At which share of Pb replaced by Ag does the lattice parameter a of Pb (bcc) reach 3.976 Å, within 0.030 Å? Calculations with rSCAN in GPAW answer this. Sampling is restricted to 0, 25, 50, 75 and 100 %, with nothing in between.

The search begins at 100 %, with a result of 3.265 Å. With the first run at a limit of the range and its value too low, the remaining choices all lie on one side. The run at 50 % yields 3.622 Å.

Following a straight line through the last two runs leads to about 0 %. At 0 %, nearest to that, the result is 3.964 Å. The target of 3.976 Å is met within the tolerance, and the search is complete after three runs.